Calculations with PET-MAD-S 1.6+D3(BJ) in UPET 0.3.1 were used to find the biaxial strain in the (001) plane at which In2SiGeO7 (Cm) has a density of 5.532 g/cm³, within 0.006 g/cm³. Only -2.25, -1.5, -0.75 and 0 % are available as settings for these runs.

First, a run at -1.5 % was made, giving 5.490 g/cm³.

Because the result so far was too low and stretching a crystal usually lowers its density, -2.25 % was chosen next. It gave 5.534 g/cm³. The target of 5.532 g/cm³ is met within the tolerance, so no further runs were needed.